### Screening crystals of four elements by longitudinal speed of sound

Among 11 crystals of four elements, one with a longitudinal speed of sound of 4.33 km/s, within 0.20 km/s, is sought. Each candidate gets a separate PET-OMAD-S calculation in UPET.

For each candidate, the mean nearest-neighbour distance from earlier calculations is as follows:

```
candidate,structure,mean nearest-neighbour distance (Å)
TiNb3Si2C6,P3m1,1.98
ZnHgSeS,R3m,2.43
Ga6SbAs2P3,P3m1,2.40
TaNbMoP3,P-6,2.48
LiAlW2O8,P2,1.86
Cs4SnTeS3,R3m,2.96
Nb2Cd3SbP3,R3m,2.49
Pd3PtSiGe3,Imm2,2.52
AlGa7As5P3,Cm,2.39
Ge3Sn2Te2Se3,R3m,2.82
Cs2YAgI6,P4/mmm,3.13
```

In earlier results for crystals of four elements, those with a larger mean nearest-neighbour distance mostly have a lower longitudinal speed of sound. The choice of candidate follows this trend.

The first run, on LiAlW2O8, yields 5.64 km/s. This is too high, so the next candidate has a larger mean nearest-neighbour distance: TiNb3Si2C6, at 1.98 Å. It gives 7.47 km/s. Against the rule of thumb, TiNb3Si2C6 lands further from the target. The mean nearest-neighbour distance alone does not decide the outcome, and the search continues. Since the result lies above the target, Ge3Sn2Te2Se3 comes next, with a larger mean nearest-neighbour distance of 2.82 Å. Its value is 3.26 km/s. The last two results, joined by a straight line, place the target at a mean nearest-neighbour distance of about 2.61 Å. Pd3PtSiGe3, at 2.52 Å, is nearest and gives 4.34 km/s. That matches the target of 4.33 km/s, so this is the crystal sought. The search ends after four runs.